## Search over pressure for a target lattice parameter a in SiGe (P3m1)

The aim here is to find the pressure at which SiGe (P3m1) has a lattice parameter a of 3.9215 Å, within 0.0040 Å. The lattice parameter a was calculated with PET-OMat-S in UPET 0.3.1. Only the settings 0, 1, 2 and 4 GPa are accessible in these calculations.

We started at 0 GPa, which gives 3.9503 Å. Our value is too high. We know that pressure usually shortens the lattice parameters, so the next setting to try is 1 GPa, and it yields 3.9322 Å. The linear estimate based on the last two runs is about 1.6 GPa. At 2 GPa, the nearest setting available, the result is 3.9147 Å. No available setting meets the tolerance. The results for 1 GPa and 2 GPa, which are neighbours, bracket the target of 3.9215 Å, and of the two, 2 GPa comes closest with 3.9147 Å. Linear interpolation puts the target at about 1.6 GPa.